**Selecting from crystals that contain sodium by band gap**

Among 11 crystals that contain sodium, we looked for a band gap of 4.33 eV, within 0.30 eV. The band gap was computed with r2SCAN in the unnamed code for one candidate at a time.

The mean atomic mass of each candidate is known and given in the table.

| candidate | mean atomic mass (u) |
|---|---|
| NaF (CsCl type) | 21.0 |
| NaSrBr3 (cubic perovskite) | 70.1 |
| NaFeN (P6_3mc) | 30.9 |
| NaLa (WC type) | 81.0 |
| NaI (CsCl type) | 74.9 |
| NaMgF3 (cubic perovskite) | 20.9 |
| NaH (I4/mmm) | 12.0 |
| NaI (I4/mmm) | 74.9 |
| Na2WO4 (spinel) | 42.0 |
| NaSrI3 (cubic perovskite) | 98.3 |
| NaCu (CsCl type) | 43.3 |

We guided the choice by a trend seen in earlier results for crystals that contain sodium. Those with a higher mean atomic mass mostly show a smaller band gap. We began with NaLa, which gives 0.00 eV. The value is too low. The next candidate, NaFeN, has a lower mean atomic mass of 30.9 u and gives 0.55 eV. To raise the result, we chose NaH, whose mean atomic mass is lower (12.0 u). This gives 4.37 eV. Its value matches 4.33 eV within the tolerance, so this crystal is the one we looked for.